The goal is the strain along [100] under uniaxial stress that brings the minimum direct gap of Si5Sn3 (Cmm2) to 0.386 eV, with a tolerance of 0.010 eV. The runs use HSE06 in VASP. The crystal structures come from a prior relaxation with PBEsol. For this question, the workflow performs runs at -2, -1, 0, +1 and +2 % and at no intermediate setting.

A first run at 0 % returns 0.340 eV. To find the direction after a result below the target, we run at -2 % and obtain 0.204 eV. A straight line through the last two runs reaches the target at about +0.7 %. The nearest available setting is +1 %, which gives 0.386 eV. This value falls within the tolerance, and the search concludes.

The table below lists all runs described above in the order in which they were made.

| strain (%) | minimum direct gap (eV) |
|---|---|
| 0 | 0.340 |
| -2 | 0.204 |
| 1 | 0.386 |